**The band gap of crystals of 5 elements and how to select by it**

In this exercise we search among 15 crystals of 5 elements for one whose band gap is 2.493 eV within 0.100 eV. Each candidate is calculated in turn with LDA in VASP. From earlier calculations we have the mean nearest-neighbour distance for each candidate. These values are shown below.

```
candidate               mean nearest-neighbour distance (Å)
RbCaHfNbO6 (F-43m)                                     2.15
Li2SnBiAsS6 (P3)                                       2.51
SrZrTiPbO6 (I-4)                                       2.09
ZnHg3Te2SeS (Cm)                                       2.54
Li6Zn2Ni6GeSn (Fmm2)                                   2.45
TaNbV2CN3 (P4mm)                                       2.10
SrTiSnPbO6 (I-4)                                       2.08
BaSrZn2S2O2 (Amm2)                                     2.23
ZrSnPb2S2O4 (I4/m)                                     2.30
Ba6Na2TaBiO12 (R-3)                                    2.24
AlGaIn2Sb3As (Pmm2)                                    2.61
Sn4Pb4Te3SeS4 (I4/mmm)                                 2.98
TaNbCr2Al2C2 (P3m1)                                    2.17
Tl2SnBiAsS6 (P3)                                       2.56
BaNaZrBiO6 (F-43m)                                     2.23
```

For crystals of 5 elements, earlier results indicate that mean nearest-neighbour distance and band gap mostly run against each other. A larger mean nearest-neighbour distance tends to mean a smaller value of band gap, and we let this steer the search. For Tl2SnBiAsS6, our first candidate, the result is 0.656 eV. That falls short, so we pick a candidate with a smaller mean nearest-neighbour distance, namely RbCaHfNbO6 (2.15 Å), which yields 2.435 eV. This is the crystal we were looking for, and it took two runs to find it.